The question: which of 13 crystals of two elements has a mean nearest-neighbour distance of 2.07 Å, within 0.01 Å? We calculate the mean nearest-neighbour distance with Tersoff in LAMMPS, one candidate at a time.

Each candidate's mean atomic mass is known in advance, and the table lists it.

\begin{tabular}{lrr}
\hline
candidate & structure & mean atomic mass (u) \\
\hline
Si4Ge & R-3m & 36.99 \\
Si7C & P-43m & 26.08 \\
SiGe3 & R-3m & 61.49 \\
Si7C & Pm & 26.08 \\
Si3Ge & P-6m2 & 39.22 \\
SiGe3 & P-4m2 & 61.49 \\
Si11Ge5 & Pm & 42.01 \\
Si9Ge & Cm & 32.54 \\
SiGe & Pm & 50.36 \\
SiGe9 & Imm2 & 68.18 \\
SiO2 & Ima2 & 20.03 \\
Si11Ge & C2 & 31.80 \\
SiGe3 & Imm2 & 61.49 \\
\hline
\end{tabular}

Earlier results give a guide for crystals of two elements: when the mean atomic mass is higher, the mean nearest-neighbour distance is mostly larger as well.

1. Our first calculation, for SiGe, gives 2.38 Å.
2. The value is too high. Going to a lower mean atomic mass, the next candidate is Si7C (P-43m) at 26.08 u, giving 2.08 Å.

This crystal meets the target, and we stop after two runs.